Among 9 crystals of space group P4_2/mmc, we seek one with a density of 9.85 g/cm³ to within 0.09 g/cm³, calculating the density with PBE in SIESTA 5.4.2 for one candidate at a time.

The mean atomic mass, already known for every candidate, is listed below.

<table>
<tr><th>candidate</th><th>mean atomic mass (u)</th></tr>
<tr><td>PdO</td><td>61.2</td></tr>
<tr><td>TaO2F</td><td>58.0</td></tr>
<tr><td>PtS</td><td>113.6</td></tr>
<tr><td>PdS</td><td>69.2</td></tr>
<tr><td>ZrH</td><td>46.1</td></tr>
<tr><td>ZnO</td><td>40.7</td></tr>
<tr><td>CoO</td><td>37.5</td></tr>
<tr><td>CuO</td><td>39.8</td></tr>
<tr><td>NaAgPdH4</td><td>34.5</td></tr>
</table>

Among crystals of space group P4_2/mmc, previous calculations show that a higher mean atomic mass generally accompanies a higher density. The selection is informed by this correlation.

1. The search starts with NaAgPdH4, yielding 4.87 g/cm³.
2. As this falls short of the target, a crystal with a higher mean atomic mass is chosen next: PtS, with 113.6 u, which gives 9.89 g/cm³.

This crystal thus satisfies the target, and the search ends after two runs in total.